### Which of the films with (10-10) faces comes closest to a target surface energy?

Which of 11 films with (10-10) faces has a surface energy of 0.58 J/m², within 0.09 J/m²? The surface energy is calculated with SevenNet-0 in SevenNet, one candidate at a time.

Before the search, we gather the mean nearest-neighbour distance of each candidate from earlier calculations into a table.

| candidate | crystal structure | film | mean nearest-neighbour distance (Å) |
|---|---|---|---|
| Ti3CN2(10-10) | P-3m1 | 7.9 Å | 2.000 |
| Li6SbAs(10-10) | R-3m | 6.5 Å | 2.542 |
| Al3Ni2(10-10) | P-3m1 | 3.5 Å | 2.353 |
| FePd(10-10) | R-3m | 3.9 Å | 2.507 |
| LiC6(10-10) | P6/mmm | 11.2 Å | 1.517 |
| ScNbInC(10-10) | P6_3mc | 11.3 Å | 2.370 |
| BaMg2(10-10) | P6_3/mmc | 17.0 Å | 3.369 |
| TaCu(10-10) | R-3m | 6.4 Å | 2.638 |
| FeNi(10-10) | R-3m | 5.7 Å | 2.461 |
| TaNbC2(10-10) | P-3m1 | 8.1 Å | 2.208 |
| CuSn(10-10) | NiAs type | 7.3 Å | 2.566 |

Among films with (10-10) faces, a larger mean nearest-neighbour distance mostly goes with a lower surface energy, according to earlier results. This helps us choose the next candidate.

1. Starting with TaNbC2(10-10), we find a surface energy of 2.09 J/m².
2. We are above the target, so we move to CuSn(10-10), with a larger mean nearest-neighbour distance of 2.566 Å. Its result is 0.51 J/m².

That matches the target of 0.58 J/m², and the search is complete.